### CaO (rock salt): pressure required for a target shear modulus

The task is to find the pressure that brings the shear modulus of CaO (rock salt) to 84.28 GPa, within 0.70 GPa, with PET-OMAD-S calculations in UPET. Runs could be performed at 0, 4, 8, 12 and 16 GPa and at no other settings.

A first calculation at 0 GPa gives 76.16 GPa. The value from the first run, made at an extreme setting, lies below the target. With the search thus confined to one side, 4 GPa follows and gives 82.33 GPa.

Since the last step fell short in the right direction, the next run goes on to 8 GPa and gives 85.93 GPa. Between the neighbouring settings 4 GPa and 8 GPa the value passes through the target of 84.28 GPa, but neither result is within the tolerance. Of the two, 8 GPa comes closest, with 85.93 GPa. Interpolating linearly, the target would be reached near 6.2 GPa.

Each run described above appears in the table below, in the order carried out.

```
pressure (GPa)  shear modulus (GPa)
0                             76.16
4                             82.33
8                             85.93
```